### A target work function among films that contain silicon

Which of these 11 films that contain silicon reaches a work function of 4.70 eV? A miss of up to 0.04 eV is allowed. We compute the work function of one candidate after another, using PBEsol in GPAW. Below is the mean nearest-neighbour distance for each candidate. These values come from earlier calculations.

\begin{tabular}{lrrr}
\hline
candidate & crystal structure & film & mean nearest-neighbour distance (Å) \\
\hline
TiCoSi(010) & Pnma & 3.7 Å & 2.333 \\
GeSiC2(11-20) & R3m & 4.7 Å & 1.669 \\
HfMoSi(010) & Pnma & 3.5 Å & 2.466 \\
TiTaSi2(010) & P-6m2 & 4.4 Å & 2.554 \\
HfSi(10-10) & NiAs type & 15.9 Å & 2.669 \\
TiSi(100) & Cmmm & 14.5 Å & 2.613 \\
CaMgSi(11-20) & – & 9 Å, Mg at the surface & 2.786 \\
Li2Si(11-20) & R-3m & 4.3 Å & 2.451 \\
WSiC2(11-20) & P3m1 & 7.7 Å & 1.891 \\
Zr3Ru2MoSi3(010) & Amm2 & 11.8 Å & 2.549 \\
MoSiC2(11-20) & R3m & 9.3 Å & 1.896 \\
\hline
\end{tabular}

For films that contain silicon, earlier results link mean nearest-neighbour distance and work function. Where the mean nearest-neighbour distance is larger, the work function is mostly smaller. That steers the search.

1. The first candidate is GeSiC2(11-20). Its work function comes out at 5.03 eV.
2. A larger mean nearest-neighbour distance should bring the value down. So we try MoSiC2(11-20), at 1.896 Å. The result is 4.68 eV.

This is the crystal we were looking for.